Goal of this workflow: among 13 crystals that contain oxygen, find one whose mean nearest-neighbour distance is within 0.020 Å of 2.032 Å. The candidates are calculated one at a time in SevenNet 0.13.0 at the SevenNet-l3i5 level. The table below lists the mean atomic mass of each candidate, which is already known.

| candidate | structure | mean atomic mass (u) |
|---|---|---|
| MgZn2O3 | Cc | 33.8 |
| Ba3Ti2SnO9 | Amm2 | 51.4 |
| Ag2SiO3 | Cmcm | 48.6 |
| BaCaZr2O6 | Pmm2 | 45.6 |
| SrZr2PbO6 | P4/mmm | 57.3 |
| Zr3HfO8 | C222 | 48.3 |
| CaTaO3 | I4/mcm | 53.8 |
| NaZr2BiO6 | C2/m | 51.0 |
| Zr2HfO6 | P-3m1 | 50.8 |
| ZrTiPb2O6 | P4/mcc | 64.9 |
| MgZn2CdO4 | P1 | 41.4 |
| TiSi3O8 | C2 | 21.7 |
| KLiTa2O6 | R3m | 50.4 |

For crystals that contain oxygen, earlier calculations suggest that mean atomic mass and mean nearest-neighbour distance tend to rise together. The choice of the next candidate follows this trend. First up is Ag2SiO3. The calculation gives a mean nearest-neighbour distance of 1.825 Å. Below target. Going to a higher mean atomic mass, we calculate ZrTiPb2O6 (64.9 u) and get 2.145 Å. The last two results, joined by a straight line, point to a mean atomic mass near 59.1 u. Running SrZr2PbO6, whose mean atomic mass of 57.3 u is the nearest among those left, gives 2.271 Å. For SrZr2PbO6, the value went the wrong way despite the rule of thumb. The mean atomic mass does not tell the whole story. We need to come down, so we try KLiTa2O6, whose mean atomic mass of 50.4 u is lower. The calculation gives 2.026 Å. Since the value is within the tolerance, this is the crystal the search was meant to find.